At which biaxial strain in the (001) plane does the mean nearest-neighbour distance of MnGa4 (Im-3m) come to 2.397 Å within 0.002 Å? This was determined from a series of PBEsol calculations performed with GPAW 26.7.0. Runs are available at -1.2, 0, +1.2 and +2.4 % and at no other settings.

The first run, at -1.2 %, gives 2.385 Å. Given that stretching a crystal usually moves its atoms apart, and that the value found so far is too low, the search continues at 0 %. The result there is 2.397 Å. As this falls within the tolerance, the search stops, having taken two runs in total.